We searched 11 crystals with the Heusler structure that contain tin for one with a lattice parameter a of 6.008 Å, within 0.010 Å, computing the lattice parameter a of each candidate in turn with PBE in VASP 6.6.1.

The table gives the known mean atomic mass of every candidate.

```
candidate  mean atomic mass (u)
CoRu2Sn                      95
Cu2AgSn                      88
MgNi2Sn                      65
FeRu2Sn                      94
TiFe2Sn                      70
CuHg2Sn                     146
TaRu2Sn                     125
MgRh2Sn                      87
LiNi2Sn                      61
Ni2PdSn                      86
Ni2RuSn                      84
```

Earlier results for crystals with the Heusler structure that contain tin show that those with a higher mean atomic mass mostly have a larger lattice parameter a, which guides the choice among these candidates. The search began with Cu2AgSn, with a result of 6.383 Å. Too high, so a lower mean atomic mass was needed next. LiNi2Sn, with a mean atomic mass of 61 u, yields 6.010 Å. This lies within the tolerance around the target of 6.008 Å, so this crystal is the one sought, found after two runs.